We searched 14 crystals of space group R3m for a minimum direct gap of 2.179 eV within 0.090 eV, running WC in FLEUR on one candidate at a time. The geometries used here came from an earlier relaxation with PBEsol. The known mean atomic mass of all candidates is given below.

```
candidate  mean atomic mass (u)
ScAlN2                    24.99
YSc3In3N7                 47.59
SnC                       65.36
ZnPbSeS                   95.90
CdZnS2                    60.48
YSc3Al3N7                 28.77
B2SbAs                    54.58
CaTiO3                    27.19
AlInCdO4                  45.46
CsGeI3                   117.25
Al2AsP                    39.96
Ga2O3                     37.49
YSc3Ga3N7                 37.93
BaSrTi2O6                 41.67
```

Earlier results for crystals of space group R3m showed that those with a higher mean atomic mass mostly had a smaller minimum direct gap, and this guided the choice.

The first candidate was B2SbAs, with a minimum direct gap of 1.358 eV. The result was below the target, so ScAlN2 came next, at a lower mean atomic mass of 24.99 u. It gave 3.120 eV. Following a straight line through the last two points to a mean atomic mass of about 40.79 u, we chose Al2AsP (39.96 u). The result was 2.126 eV. This was the crystal the search had been looking for, found after three runs.